**Identifying a crystal with the required volume per atom from among crystals that contain nickel**

We require a crystal, from 9 crystals that contain nickel, whose volume per atom is 14.546 Å³ (tolerance 0.100 Å³). Each candidate is calculated in turn with the chgnet package at the CHGNet 0.3.0 level.

Known values of mean atomic mass for the candidates are as follows.

| candidate | mean atomic mass (u) |
|---|---|
| ScNi2Si2 (I4/mmm) | 43.70 |
| LaNi2Ge2 (I4/mmm) | 80.31 |
| NiB (Pnma) | 34.75 |
| LaNi2B2C (I4/mmm) | 48.32 |
| Ni2SiGe (P2_1/m) | 54.53 |
| NiPdSiGe (Pmn2_1) | 66.46 |
| Al3NiPt (P3m1) | 66.94 |
| LuNi2Si2 (I4/mmm) | 69.71 |
| NiCu2 (I4/mmm) | 61.93 |

Among crystals that contain nickel, a higher mean atomic mass has generally gone with a larger volume per atom in earlier results, and the search is steered accordingly. NiB was calculated first and gives 8.003 Å³. This is below the target, so a crystal with a higher mean atomic mass was chosen next: LuNi2Si2, whose mean atomic mass is 69.71 u. It gives 14.482 Å³. The result lies within tolerance of the target of 14.546 Å³, so the search closes with this crystal.